The task: find, among 14 crystals of space group P2/m that contain oxygen, a crystal whose density is 8.1 g/cm³, within 0.2 g/cm³. Each candidate gets its own PBEsol calculation in GPAW.

We already know the mean atomic mass of every candidate, as the table shows.

<table>
<tr><th>candidate</th><th>mean atomic mass (u)</th></tr>
<tr><td>Cu2PdPtO4</td><td>61.6</td></tr>
<tr><td>Hf2TiGeO8</td><td>50.5</td></tr>
<tr><td>Hf3SiO8</td><td>57.6</td></tr>
<tr><td>ScInSeO2</td><td>54.1</td></tr>
<tr><td>ZrSi2GeO8</td><td>29.0</td></tr>
<tr><td>ZrHf2GeO8</td><td>54.1</td></tr>
<tr><td>Si2GeSnO8</td><td>31.3</td></tr>
<tr><td>BaSrNb4O12</td><td>43.8</td></tr>
<tr><td>Si3GeO8</td><td>23.7</td></tr>
<tr><td>ZrSiGe2O8</td><td>32.7</td></tr>
<tr><td>Zr3SiO8</td><td>35.8</td></tr>
<tr><td>BaSrP4O12</td><td>30.0</td></tr>
<tr><td>Hf2GeSnO8</td><td>56.4</td></tr>
<tr><td>ZrTi3O8</td><td>30.2</td></tr>
</table>

The choice follows a trend seen in earlier results for crystals of space group P2/m that contain oxygen. Those with a higher mean atomic mass mostly have a higher density.

We start with Si3GeO8, whose density comes out at 4.7 g/cm³.

We need a higher value, so we choose Hf2TiGeO8, with a higher mean atomic mass of 50.5 u. Its result is 7.4 g/cm³.

Joining the last two results with a straight line, we expect the target near a mean atomic mass of 57.4 u. The nearest candidate left is Hf3SiO8, with 57.6 u. It yields 8.4 g/cm³.

We fit a straight line to the last two results and read off a mean atomic mass of about 55.5 u. Next is Hf2GeSnO8, whose mean atomic mass of 56.4 u is closest. It gives 8.0 g/cm³.

With this crystal the search is complete after four runs, since it is the one we are looking for.